The question is at which share of K replaced by Rb the density of KI (rock salt) reaches 3.507 g/cm³, within 0.020 g/cm³. I answered it with PBEsol calculations in VASP 6.6.1. Only the following settings are available for the runs: 0, 25, 75 and 100 %.

The first run, at 0 %, gives 3.194 g/cm³.

The first run already used the setting at the end of the range, and the value came out too low. That leaves only the settings on one side to try, so the next run was 25 %. It gave 3.301 g/cm³.

Drawing a straight line through the last two points puts the target near 73 %. The closest setting I can use is 75 %, and it gives 3.519 g/cm³.

75 % is the answer, with 3.519 g/cm³, reached in three runs.

All of the runs discussed so far, in the sequence they were performed:

| share replaced (%) | density (g/cm³) |
|---|---|
| 0 | 3.194 |
| 25 | 3.301 |
| 75 | 3.519 |